At which share of In replaced by Al does the band gap of InP (wurtzite) come to 1.71 eV, within 0.07 eV? We answer this with PBE+D3 calculations in SIESTA. All structures had been relaxed with PBE before this step. The available settings are 0, 16.7, 50, 83.3 and 100 %. No others can be used.

A run at 0 % comes first. It returns 0.60 eV. An extreme setting was tried first. The value there is too low. Only one direction is left open. Setting 16.7 % is run next. It yields 0.98 eV. From the last two runs, a straight line gives about 49 %. We take 50 %, the nearest setting. It returns 1.69 eV. This is close enough. The search is complete after three runs.

The table lists every run described above, in the order in which it was made.

| share replaced (%) | band gap (eV) |
|---|---|
| 0 | 0.60 |
| 16.7 | 0.98 |
| 50 | 1.69 |